The task is to find which of 13 crystals that contain nitrogen has a band gap of 3.38 eV, within 0.30 eV. For this, the band gap of one candidate after another is calculated with PBE+D3(BJ), using the unnamed code. For each candidate, the volume per atom has been calculated before. The values are as follows.

| candidate | structure | volume per atom (Å³) |
|---|---|---|
| AlN | P6_3/mmc | 10 |
| BH8C2N | P-1 | 8 |
| Si3N4 | I-43d | 10 |
| TaN | wurtzite | 13 |
| H3C2N | Cmc2_1 | 10 |
| AlN | zinc blende | 10 |
| CdH4C4N2Cl2 | P-1 | 14 |
| GaN | zinc blende | 12 |
| PN | CsCl type | 9 |
| BH12C3N | R3m | 8 |
| AlN | wurtzite | 10 |
| BN | P-3m1 | 9 |
| BN | R-3m | 9 |

In earlier results for crystals that contain nitrogen, crystals with a larger volume per atom mostly showed a smaller band gap. Candidates are therefore picked with this trend in mind. The first candidate is CdH4C4N2Cl2, for which a band gap of 2.05 eV is obtained. A smaller volume per atom should bring the value up, so TaN is chosen, with 13 Å³. Its result is 0.00 eV. With TaN, the search has moved away from the target, contrary to the rule of thumb. Volume per atom is thus only a rough guide, and further candidates are tried. A smaller volume per atom should bring the value up, so AlN (P6_3/mmc) is chosen, with 10 Å³. Its result is 3.44 eV. The target of 3.38 eV is met by AlN (P6_3/mmc), for which 3.44 eV is obtained. In total, three runs were needed.